## Setting the density of states near the Fermi level of Co5Pd (P-6m2) by adjusting the biaxial strain in the (11-20) plane

Problem: find the biaxial strain in the (11-20) plane for which the density of states near the Fermi level of Co5Pd (P-6m2) is 0.915 states/eV per atom, within 0.004 states/eV per atom. Method: calculations with PBE, carried out in VASP. The available settings are -2.4, -1.2, 0, +1.2 and +2.4 %, and no other values can be run.

At 0 %, the first calculation gives 0.944 states/eV per atom.

Too high so far. To learn which way the value moves, we make a second run at -2.4 %, which gives 0.906 states/eV per atom.

Since the target falls between the values found at -2.4 % and 0 %, we try -1.2 %, which lies between them, and obtain 0.917 states/eV per atom.

This meets the target of 0.915 states/eV per atom within the tolerance, and the search ends.